The mean nearest-neighbour distance of ScN (rock salt) is to be brought to 2.215 Å, within 0.001 Å, by a suitable choice of strain along [110] under uniaxial stress. The calculations use PBEsol in VASP. For this question the available settings are -2.4, -1.6, -0.8 and 0 %. No other values can be computed.

Starting at -0.8 %, the calculation gives 2.229 Å. Here the value is too high, and stretching a crystal usually moves its atoms apart. This points to -2.4 % as the next setting, which yields 2.215 Å. This is close enough to the target to fall within the tolerance, and the search finishes with two runs.